### Screening crystals that contain cadmium for a chosen value of Debye temperature

I looked for a crystal among 11 crystals that contain cadmium whose Debye temperature is 194 K, allowing 9 K either way, using MACE-MPA-0 in MACE 0.3.16 on one candidate at a time. The mean nearest-neighbour distance of each candidate is known from earlier calculations:

```
candidate     structure  mean nearest-neighbour distance (Å)
CdHgTeSe          I-4m2                                2.762
Cd2SeS            P-4m2                                2.625
Mg3Zn2CdSe6        P3m1                                2.555
ScAl2InCd2O8         Pm                                2.002
Zn3CdO4             R3m                                2.018
Cd6Sb3As           R-3m                                2.837
Mn3CdSe4           P3m1                                2.596
MgCdSi2P4           I-4                                2.347
MgZn3Cd2S6         P31m                                2.402
Cd2SiSnO6         Fm-3m                                1.993
Cd6TeSe3S2         P3m1                                2.656
```

In earlier results for crystals that contain cadmium, the mean nearest-neighbour distance and the Debye temperature mostly move in opposite directions, with a larger mean nearest-neighbour distance usually meaning a lower Debye temperature. This guides my choice.

For CdHgTeSe, the first candidate, I get 149 K.

To bring the value up I go to a smaller mean nearest-neighbour distance: Cd2SeS at 2.625 Å gives 181 K.

Drawing a straight line through the two most recent results, the target corresponds to a mean nearest-neighbour distance of roughly 2.569 Å. Of the candidates left, Mg3Zn2CdSe6 (2.555 Å) is nearest, and its result is 236 K.

Going by a straight line through the last two results, the target lies near a mean nearest-neighbour distance of 2.608 Å. The closest remaining candidate is Mn3CdSe4, at 2.596 Å, which gives 192 K.

This is the crystal I was looking for.